A screen of crystals of space group Cmmm by maximum zone-centre phonon frequency without LO shift

Among 15 crystals of space group Cmmm, one was sought with a maximum zone-centre phonon frequency without LO shift of 799 cm⁻¹, within 20 cm⁻¹. The MACE-MPA-0 calculations, run in MACE 0.3.16, took one candidate at a time. The table below shows the volume per atom for every candidate, taken from earlier calculations.

| candidate | volume per atom (Å³) |
|---|---|
| ZrTiSi2 | 16.38 |
| SrPt3O6 | 12.73 |
| HfTi3Se8 | 21.16 |
| TaAlCu | 14.96 |
| GeSnO4 | 11.13 |
| Ni3Pd | 12.18 |
| Ti2SnPb3O9 | 13.04 |
| Mg3SnO4 | 11.54 |
| CuIr | 13.66 |
| NbAlO4 | 10.70 |
| ZrGe3Sn2O9 | 14.07 |
| KScBr4 | 38.29 |
| Cr2MoO9 | 14.46 |
| TaW | 16.99 |
| NbBiO4 | 14.70 |

The choice of candidates drew on a pattern seen earlier in crystals of space group Cmmm: where the volume per atom was larger, the maximum zone-centre phonon frequency without LO shift was mostly lower.

The first candidate was ZrTiSi2, with a maximum zone-centre phonon frequency without LO shift of 336 cm⁻¹. The result fell short, so a crystal with a smaller volume per atom came next. NbAlO4, at 10.70 Å³, gave 781 cm⁻¹. The match was close enough to 799 cm⁻¹, and the search among the crystals ended with this one.